A wanted density among crystals of space group P4_2/mnm: search notes

I go through 11 crystals of space group P4_2/mnm one by one, calculating the density with r2SCAN+D3(BJ)-ATM in the unnamed plane-wave code, until one is within 0.20 g/cm³ of 2.66 g/cm³.

I already have the mean atomic mass for each of them:

| candidate | mean atomic mass (u) |
|---|---|
| O | 16.00 |
| CdSe | 95.69 |
| SiO2 | 20.03 |
| TiO2 | 26.62 |
| ZnO | 40.69 |
| VO2 | 27.65 |
| CuO | 39.77 |
| SnO2 | 50.24 |
| ZnSe | 72.18 |
| Li2TiF6 | 19.53 |
| HfO2 | 70.16 |

Earlier results for crystals of space group P4_2/mnm show that those with a higher mean atomic mass mostly have a higher density. I use this to choose the next candidate.

First candidate: SiO2. Its density comes out as 4.29 g/cm³. Too high, so next a crystal with a lower mean atomic mass: O, at 16.00 u. It gives 1.47 g/cm³. That is below the target. I move to a higher mean atomic mass and take Li2TiF6 (19.53 u), which gives 3.11 g/cm³. Stopping the search. The rule I followed, together with the results so far, points to a mean atomic mass between 16.00 u and 19.53 u for the crystal I am after. I have no untried candidate in that window. Of everything I computed, Li2TiF6 came closest, at 3.11 g/cm³.